Which strain along [0001] under uniaxial stress gives BaTiO3 (R3m) a band gap of 2.569 eV, within 0.010 eV? We find out by calculation with PBEsol in FLEUR. These calculations use structures that were relaxed with PBE. Runs are available only at -2, -1, 0, +1 and +2 %.

The first run, at +2 %, gives 2.713 eV. The search starts at the edge of the range of settings. That first value is already too high. So every remaining candidate lies on one side. Next comes +1 %. The result is 2.644 eV. The last two runs define a straight line. That line hits the target at roughly -0.1 %. The run at 0 %, the nearest setting, gives 2.575 eV. This falls within the tolerance. No further runs are needed.